## Search over share of S replaced by Se for a target density of CdS (zinc blende)

The question addressed was at what share of S replaced by Se the density of CdS (zinc blende) would be 5.05 g/cm³, with a tolerance of 0.04 g/cm³. It was answered by a series of PET-OMat-S calculations in UPET. The calculations were restricted to 0, 25, 50, 75 and 100 %, and no other settings were available.

The initial setting was 75 %, for which 5.16 g/cm³ was obtained.

The result exceeded the target. With only one run, the direction of change was not yet known, so a further run was made at 50 %, which gave 4.98 g/cm³.

The search ended without a setting inside the tolerance. Results at the adjacent settings 50 % and 75 % bracketed the target of 5.05 g/cm³, with 50 % the closer at 4.98 g/cm³. Interpolating linearly, the target would have been reached at roughly 60 %.